One candidate at a time, the change in volume per atom of 16 point defects in crystals that contain sulfur is calculated with PBE+D3(BJ) in GPAW 26.7.0 until one comes to 1.90 %, within 0.10 %. The distance to the site's neighbours of each candidate is known from previous calculations:

| candidate | crystal structure | defect | mean distance to neighbours (Å) |
|---|---|---|---|
| GaInS2 | P-6m2 | 25% Cd | 2.54 |
| WSeS | P-3m1 | Cl-doped, cell of 24 atoms | 2.50 |
| Ga2CS | R3m | Se-doped, cell of 28 atoms | 2.49 |
| W3MoSe4S4 | P-6m2 | 25% P | 2.42 |
| NbWS4 | P-6m2 | 6.25% Sb | 2.93 |
| W3MoSeS7 | P3m1 | Sb-doped, cell of 48 atoms | 2.77 |
| HfW3S8 | P-6m2 | Sb-doped, cell of 36 atoms | 2.62 |
| HfTiSe2S2 | Pm | Bi-doped, cell of 24 atoms | 3.02 |
| TaWS4 | P-6m2 | 25% Cl | 2.51 |
| SnSeS | P3m1 | Nb-doped, cell of 24 atoms | 2.51 |
| In2SeS | P-6m2 | Sb-doped, cell of 32 atoms | 2.83 |
| ZrMoS4 | P-6m2 | Bi-doped, cell of 24 atoms | 2.89 |
| As2S3 | C2/m | Sn-doped, cell of 30 atoms | 2.66 |
| TaNbS4 | P-3m1 | 12.5% Br | 2.69 |
| Ga4Te2SeS | P3m1 | Ge-doped, cell of 32 atoms | 2.52 |
| Sn2Se3S | P3m1 | Bi-doped, cell of 24 atoms | 2.87 |

The choice follows a trend seen in earlier results for point defects in crystals that contain sulfur: where the distance to the site's neighbours is larger, the change in volume per atom is mostly larger. Starting with Sb-doped W3MoSeS7 gives a change in volume per atom of 0.58 %. Since the value is below the target, a candidate with a larger distance to the site's neighbours follows: NbWS4 with 6.25% Sb, at 2.93 Å. Result: 1.88 %. It matches the target of 1.90 %. Search complete after two runs.